Search for SrO (rock salt): at what pressure is the volume per atom equal to 17.224 Å³, within 0.060 Å³? Each run is a PET-MAD-S 1.6 calculation in UPET. Runs are available only at 0, 2, 4, 6 and 8 GPa.

At 6 GPa, the first run gives 16.223 Å³. Current value: too low. It is known that pressure lowers the volume per atom. That points to 2 GPa, which gives 16.859 Å³.

By a straight line through the last two results, the target lies near -0.3 GPa. So the next run is at 0 GPa. It gives 17.219 Å³. This meets the target. At 0 GPa the value is 17.219 Å³. The search took three runs.